For LaMnRuSi2 (I-4m2), I'm looking for the strain along [100] under uniaxial stress that gives a density of 6.764 g/cm³ ± 0.007 g/cm³, using PBEsol in SIESTA 5.4.2. Calculations were possible at -1.5, 0, +1.5 and +3 %, and at no other settings.

The first calculation, at 0 %, gives 6.814 g/cm³. Stretching a crystal usually lowers its density. Given that the value is too high, +1.5 % is the sensible next setting, and it gives 6.781 g/cm³. The value is closer but not there yet, so +3 % is next. It gives 6.745 g/cm³. The target of 6.764 g/cm³ lies between the results for +1.5 % and +3 %, which are neighbouring settings, but neither result is within the tolerance. The closest is +1.5 %, with 6.781 g/cm³. A straight line between the two results reaches the target at about +2.2 %.